**Progress on adjusting pressure to bring the Fermi velocity of Nb (bcc) to a target value**

The question for Nb (bcc) is at which pressure its Fermi velocity reaches 5.766 ×10⁵ m/s, within 0.020 ×10⁵ m/s. We answer it with PBE calculations in ABINIT 10.8.3. The calculations can be done at 0, 4, 8 and 16 GPa and at no other settings.

The search begins at 0 GPa, with a result of 5.507 ×10⁵ m/s.

The first run already used the setting at the end of the range, and its value came out too low. Only settings on one side remain, so the next run used 8 GPa, which gave 5.753 ×10⁵ m/s. This result is inside the tolerance, so the search is complete.